The biaxial strain in the (0001) plane at which In2CuSnO6 (P-6m2) attains a given volume per atom

Which biaxial strain in the (0001) plane brings the volume per atom of In2CuSnO6 (P-6m2) to 12.36 Å³, within 0.01 Å³, was established by successive PBEsol calculations with the unnamed code. Calculations are available only at -1.5, -1, -0.5 and 0 %, so the search is confined to these settings.

At -1.5 %, the initial run yields 12.30 Å³.

Because stretching a crystal usually gives it more volume, a result that is too low points to the side of the range where -1 % lies, and the run at that setting gave 12.36 Å³. This lies within the tolerance, and the search ended there.